For ZrSnS4 (P2/m), we look for the pressure that brings the change in volume per atom to -3.4 %, within 0.2 %. The runs are done with LDA in VASP 6.6.1. Runs can only be done at 0.5, 1, 1.5 and 2 GPa. Nothing in between is available.

At 0.5 GPa, the first calculation yields -1.3 %. With the first run at an extreme setting giving too high a value, there was only one way to go, and 1 GPa was run next, giving -2.5 %.

A straight line through the last two runs reaches the target at about 1.38 GPa. The nearest available setting is 1.5 GPa, which gives -3.5 %. The target of -3.4 % is met within the tolerance, and the search finishes after three runs.

Each run described in this section is given in the table, ordered by when it was made.

| pressure (GPa) | change in volume (%) |
|---|---|
| 0.5 | -1.3 |
| 1 | -2.5 |
| 1.5 | -3.5 |